This search looks for the strain along the line at right angles to a shortest lattice vector under uniaxial stress that brings the electron affinity of MnCdCl4 (single layer) to 3.177 eV within 0.006 eV. All runs use HSE06 in VASP 6.6.1. As input, the calculations used structures previously relaxed with PBEsol. At present, the calculations can be carried out at -2, -1, 0, +1 and +2 % only.

The first run, at 0 %, gives 3.141 eV. Next comes −1 %, because the value is too low and one run alone does not tell which way to go. This gives 3.111 eV.

Next, +1 % is chosen as the setting nearest to +1.2 %, where a straight line through the last two runs meets the target. It gives 3.174 eV. The search is complete after three runs, since the value meets the tolerance.

For reference, all runs carried out so far are collected here in the order they were made.

```
strain (%)	electron affinity (eV)
0	3.141
-1	3.111
1	3.174
```